### Screening crystals that contain hafnium for a chosen bulk modulus

This section records a search among 13 crystals that contain hafnium for one with a bulk modulus of 272 GPa, within 7 GPa. Each candidate was calculated in turn with PET-OMat-S in UPET.

The table below lists the formation energy of each candidate, taken from earlier calculations.

<table>
<tr><th>candidate</th><th>structure</th><th>formation energy (eV/atom)</th></tr>
<tr><td>HfSnS4</td><td>P2_1/c</td><td>−0.8195</td></tr>
<tr><td>HfNiSiGe</td><td>P2_1/m</td><td>−0.4032</td></tr>
<tr><td>Hf3MoN4</td><td>Cmmm</td><td>−1.4398</td></tr>
<tr><td>HfMn6Ge2Sn4</td><td>P6/mmm</td><td>−0.1894</td></tr>
<tr><td>HfAl2</td><td>cubic Laves</td><td>−0.4389</td></tr>
<tr><td>HfTaB4</td><td>Immm</td><td>−0.8514</td></tr>
<tr><td>HfTi5C3N3</td><td>Pm</td><td>−1.3555</td></tr>
<tr><td>ZrHf3Ti4Si8</td><td>Pm</td><td>−0.7926</td></tr>
<tr><td>HfNbN</td><td>P4/nmm</td><td>−1.1586</td></tr>
<tr><td>HfTiMoN3</td><td>P3m1</td><td>−1.2481</td></tr>
<tr><td>Hf2TaSi2Ge4</td><td>C222</td><td>−0.3802</td></tr>
<tr><td>Hf4CN2</td><td>I-4m2</td><td>−1.3716</td></tr>
<tr><td>HfFe4Mo</td><td>P6_3mc</td><td>−0.1145</td></tr>
</table>

I relied on a trend seen in earlier results for crystals that contain hafnium: where the formation energy is higher, the bulk modulus mostly falls. The first candidate is HfNbN, and its bulk modulus comes out as 210 GPa. Since the result is too low, the next candidate has a lower formation energy. I chose Hf3MoN4 (−1.4398 eV/atom), which gives 272 GPa. This crystal is the one I was looking for.